This section seeks the biaxial strain in the (10-10) plane that brings the minimum direct gap of TiSi3O8 (P3m1) to 4.463 eV within 0.030 eV, using a series of r2SCAN calculations in GPAW. The set of settings at which calculations were possible is limited to 0, +1.5, +3 and +4.5 %.

The search begins at 0 %, where the value obtained is 4.847 eV.
A value that is too high at an extreme setting leaves only one direction open. Accordingly, +3 % was examined next, and it gave 4.458 eV.
Since this agrees with the target of 4.463 eV to within the tolerance, the search concludes after two runs.